The question now is at which thickness of a film with (10-10) faces the minimum direct gap of GaAs (wurtzite) reaches 2.192 eV, to within 0.030 eV. I answer it with PBE0@PBE calculations in GPAW 26.7.0. I should add that the structures themselves were relaxed earlier with PBE, not with the method used for these values. Runs are possible at 7, 10.5, 14 and 17.5 Å, and at no other settings.

To start, I take 14 Å and get 2.008 eV.
This falls short of the target. To see which way the value moves, I add a run at 7 Å and get 2.465 eV.
With the target somewhere between the results at 7 Å and 14 Å, I choose 10.5 Å next. There I get 2.189 eV.
The result lies within the tolerance of the target, so I am done after three runs.